Finding a crystal with a set mean nearest-neighbour distance among crystals that contain molybdenum

Which of 13 crystals that contain molybdenum reaches a mean nearest-neighbour distance of 2.5870 Å, within 0.0200 Å? We answer this with PBEsol in GPAW, calculating one candidate at a time. Each candidate comes with a known mean atomic mass, listed below.

```
candidate                  mean atomic mass (u)
TaWMo (P3m1)                              153.6
CsMoO3 (cubic perovskite)                  55.4
CoMo (R-3m)                                77.4
Ti2NbMoS8 (C2/m)                           45.1
ZrWMo (Imma)                              123.7
MoAs (P6_3/mmc)                            85.4
WMoO6 (P4mm)                               47.0
MoSnSe4 (I-4)                              88.4
PtWMo2 (P4/mmm)                           142.7
HfTi2MoSi8 (Pm)                            49.6
W3MoSi7Ge (Imm2)                           76.4
Ta3W4Mo (Pm)                              171.8
ZrMn2Ru4Mo (R-3m)                          87.7
```

Earlier results for crystals that contain molybdenum show that those with a higher mean atomic mass mostly have a larger mean nearest-neighbour distance. This guides the choice among the candidates.

The first candidate is PtWMo2, with a mean nearest-neighbour distance of 2.7675 Å.

Too high, so we choose ZrWMo, whose mean atomic mass is lower at 123.7 u. Its result is 2.8177 Å.

The result for ZrWMo moves away from the target, against the rule of thumb, so the mean atomic mass is not all that counts. Since the value is too high, we move to a lower mean atomic mass and calculate ZrMn2Ru4Mo (87.7 u), which yields 2.6000 Å.

This is the crystal the search looks for, so the search stops.